Target: a minimum direct gap of 5.72 eV for RbF (rock salt), tolerance 0.01 eV. Variable: strain along [001] under uniaxial stress. Calculations: PBEsol in Quantum ESPRESSO. The accessible settings are limited to -1, 0, +1 and +2 %.

The first run, at 0 %, gives 5.75 eV. The value is too high, and the direction of change is not yet known. A second run at +2 % gives 5.67 eV.

Drawing a straight line through the last two points puts the target near +0.8 %. The run at +1 %, the closest available setting, gives 5.71 eV. This satisfies the tolerance, so no further runs are needed. Total: three runs.